Pressure needed for a given band gap in TiHgBi2O6 (P4mm)

We search for the pressure that brings the band gap of TiHgBi2O6 (P4mm) to 1.950 eV. The tolerance is 0.004 eV. All runs use PBE+D3(BJ) in VASP. Calculations can be done for 0, 2, 4 and 6 GPa and for no other setting.

At 0 GPa, the first run yields 1.891 eV.

The first run at an extreme setting gave a value that was too low. This leaves settings on one side only. We therefore try 2 GPa. The result is 1.923 eV.

A linear estimate from the last two runs points to about 3.7 GPa. We run at 4 GPa, the closest setting available. The result is 1.950 eV.

The result lies within the tolerance. No further runs are needed.